# Finding the biaxial strain in the (100) plane that gives Al3InP4 (Amm2) a wanted mean nearest-neighbour distance

At which biaxial strain in the (100) plane does the mean nearest-neighbour distance of Al3InP4 (Amm2) reach 2.4064 Å, within 0.0020 Å? To answer this, calculations with PBEsol in VASP 6.6.1 are run at several settings. For this question we are restricted to runs at -2, -1, 0, +1 and +2 %.

The search opens with a run at 0 %, and the result is 2.3849 Å.

The result up to this point is too low. It is known that stretching a crystal usually moves its atoms apart, so the setting has to be shifted accordingly, and with +2 % the calculation gives 2.4065 Å.

Since this is within the tolerance, no further runs are needed, and the search ends after two runs.

If we interpolate between the calculated points, the value of exactly 2.4064 Å corresponds to roughly +1.99 %.